**PbSe (rock salt): the biaxial strain in the (110) plane required for a given mean nearest-neighbour distance**

What biaxial strain in the (110) plane brings the mean nearest-neighbour distance of PbSe (rock salt) to 3.0581 Å, within 0.0010 Å? This was settled by calculations with PBEsol, using VASP 6.6.1. The settings at which runs are possible are limited to -0.8, 0, +0.8 and +1.6 %.

The search was started at 0 %, where 3.0518 Å was obtained.

It is known that stretching a crystal usually moves its atoms apart. With the current value too low, the search was therefore moved to +1.6 %, where 3.0587 Å was found. With this result the target of 3.0581 Å is reached within the tolerance, and the search was ended after two runs.